# Crystals of space group F-43m: search for a given elastic constant C11

We searched 12 crystals of space group F-43m for one with an elastic constant C11 of 198.0 GPa (within 8.0 GPa). Candidates were calculated one after another with SevenNet-0+D3(BJ) in SevenNet.

From earlier calculations we had the following values of formation energy for the candidates.

```
candidate,formation energy (eV/atom)
MgZnIn4O8,-1.7943
MgZnAl4O8,-2.9147
Ti5SiN8,-1.4493
Zn4SiSnO8,-1.7391
Cd4SiSnO8,-1.5524
ZrSi5N8,-1.0528
SnSiO4,-2.0250
TaPbSbO6,-1.9464
Si5SnN8,-0.8468
Mg4SiSnO8,-2.6093
SiCO4,-1.7375
SiGe5N8,-0.2833
```

The choice followed earlier results for crystals of space group F-43m, in which a higher formation energy was mostly accompanied by a higher elastic constant C11. The first candidate was SiCO4, and its elastic constant C11 came out as 248.8 GPa. Too high. The next candidate, SnSiO4, had a lower formation energy of −2.0250 eV/atom and came out at 120.0 GPa. From a linear estimate through the last two results, the target lay near a formation energy of −1.8509 eV/atom. Of the candidates left, MgZnIn4O8 came closest with −1.7943 eV/atom. It gave 187.9 GPa. Joining the last two results by a straight line gave a formation energy of about −1.7600 eV/atom. We took Zn4SiSnO8, the nearest remaining candidate at −1.7391 eV/atom, and got 202.9 GPa. That matched the target of 198.0 GPa, and no further crystals were checked.